The aim here is to find the biaxial strain in the (0001) plane at which the minimum optical phonon frequency of MgGeN2 (P3m1) equals 143.43 cm⁻¹ to within 0.50 cm⁻¹. The calculations use PBEsol as implemented in GPAW. Calculations are available only at -2.25, -1.5, -0.75 and 0 %.

The first run, at 0 %, gives 152.95 cm⁻¹. A value that is too high at the extreme setting of the range leaves only one direction open. The search continued with -0.75 % and obtained 149.97 cm⁻¹.

A straight line through the previous two results crosses the target at about -2.40 %. Taking the nearest available setting, -2.25 %, yields 143.33 cm⁻¹. The value falls within the tolerance, which ends the search after three runs.